The biaxial strain in the (001) plane is adjusted until the mean nearest-neighbour distance of W4Te7Se (Pm) lies within 0.0001 Å of 2.7291 Å. Each run uses r2SCAN+D3(BJ) as implemented in VASP 6.6.1. Each calculation must use one of the settings 0, +1.5, +3 and +4.5 %. Settings outside this list are not available.

Starting at 0 %, the calculation returns 2.7198 Å. It is known that stretching a crystal usually moves its atoms apart. With the current value too low, this fixes the side on which the next setting lies. The run at +3 % gave 2.7289 Å.

The last step went the right way but not far enough. The next run is at +4.5 %, further on. It gives 2.7292 Å. This value is within the tolerance. The search ends after three runs.